Among 11 crystals that contain potassium, the one with a formation energy of −2.4368 eV/atom, within 0.1000 eV/atom, was sought by calculating one candidate after another with r2SCAN+rVV10 in VASP. Known values of the mean atomic mass for all candidates are collected in the following table.

```
candidate         structure  mean atomic mass (u)
K4CdP2                 R-3m                  47.2
KBi2            cubic Laves                 152.4
KHF2                   R-3m                  19.5
KTiO3                  P4mm                  27.0
K4CdAsP                 R3m                  53.5
K2TaNbO6                 C2                  44.8
KCdF3      cubic perovskite                  41.7
KNaTa2O6               Amm2                  52.0
K2PtC2                P-3m1                  59.5
KMgBO3             P6_3/mmc                  20.4
K4CdAs2                R-3m                  59.8
```

For crystals that contain potassium, previous results indicate that the formation energy is mostly higher when the mean atomic mass is higher, and the search made use of this.

Starting with K4CdAsP, the calculation yields −0.4876 eV/atom. To bring the value down, the search moves to a lower mean atomic mass and takes KHF2 (19.5 u), which gives −2.4380 eV/atom. This is the crystal the search was looking for, so no further candidates were examined.